At which biaxial strain in the (100) plane does MgCd3Sn2O8 (Pm) have an in-plane stress of 2.177 GPa, within 0.400 GPa? To be answered by SevenNet-l3i5 calculations in SevenNet. Runs are available only at -2, -1, +1 and +2 %.

The first calculation, at +2 %, gives 3.861 GPa. -1 % was chosen next because more stretching needs more tensile stress and the value so far is too high. It gives -2.194 GPa. From a linear fit to the last two runs, target near +1.2 %. Closest setting +1 % gives 2.029 GPa. That meets the tolerance. No further runs needed.